We need the biaxial strain in the (0001) plane that brings the density of AlIn2SbAs2 (P3m1) to 5.022 g/cm³, within 0.010 g/cm³. Runs are made with PET-OMat-S+D3(BJ) in UPET. The calculations cover -1.6, -0.8, 0, +0.8 and +1.6 %. No other settings are available.

First run, at 0 %: 5.130 g/cm³.

It is known that stretching a crystal usually lowers its density. The value is too high, so +1.6 % is the next setting. It gives 5.021 g/cm³.

That meets the target of 5.022 g/cm³ within the tolerance. No further runs are needed.

Interpolated estimate for exactly 5.022 g/cm³: about +1.585 %.